### Searching crystals of space group P4/mmm that contain rhodium for a chosen density

Here we look for a crystal with a density of 7.434 g/cm³, within 0.200 g/cm³, among 12 crystals of space group P4/mmm that contain rhodium. One candidate at a time is calculated with PBE using VASP 6.6.1. The mean atomic mass of each candidate is already known, as listed in the table below.

| candidate | mean atomic mass (u) |
|---|---|
| TiAl2Rh | 51 |
| La2ZnRh | 112 |
| Ag2RhRu | 105 |
| CaRhSO2 | 41 |
| Al2RhRu | 64 |
| Ti2RhRu | 75 |
| TaCo2Rh | 100 |
| Fe2NiRh | 68 |
| Al2PtRh | 88 |
| Al2RhMo | 63 |
| Co2RhRu | 80 |
| Al2RhIr | 87 |

What do earlier results for crystals of space group P4/mmm that contain rhodium tell us? Mostly, a higher mean atomic mass goes together with a higher density, and we will let this guide the choice. Starting with CaRhSO2, the calculation yields 4.537 g/cm³. This is too low, so a crystal with a higher mean atomic mass is taken next: Fe2NiRh, with 68 u. It gives 9.044 g/cm³. A straight line through the last two results puts the target at a mean atomic mass of about 58 u. Among the crystals left, Al2RhMo comes nearest (63 u), and it gives 7.272 g/cm³. This is the crystal we were looking for, so the search is finished.